**Looking through crystals that contain zinc for a wanted effective hole mass**

Candidates: 10 crystals that contain zinc. Wanted: an effective hole mass of 0.346 mₑ, allowing 0.020 mₑ. Each is calculated in turn with r2SCAN+D3(BJ) in VASP. Before these runs the structures were relaxed with a different method, r2SCAN.

Previously calculated band gap per candidate:

\begin{tabular}{lrr}
\hline
candidate & structure & band gap (eV) \\
\hline
Zn2Cd2SeS3 & R3m & 1.0 \\
Zn5PbTe6 & P3m1 & 0.7 \\
Zn3CdO4 & Cm & 0.8 \\
Zn5PbS6 & P3m1 & 0.7 \\
Zn3CdO4 & Pmm2 & 0.7 \\
Zn3HgSe2S2 & Pmm2 & 1.1 \\
MgZn2CdO4 & Pm & 1.2 \\
MgZnGa2In2O8 & Pm & 2.2 \\
ZnCu2SnSeS3 & C2 & 0.4 \\
Zn5PbSe6 & P3m1 & 0.7 \\
\hline
\end{tabular}

Guide for the search: among crystals that contain zinc, the band gap and the effective hole mass have mostly risen together in earlier results, a larger band gap going with a larger effective hole mass. Started with Zn3CdO4 (Cm). Its effective hole mass comes out at 0.475 mₑ. The value is too high, so the next pick has a smaller band gap. Zn5PbTe6, with 0.7 eV, gives 0.351 mₑ. This crystal meets the target of 0.346 mₑ. Search ended after two runs.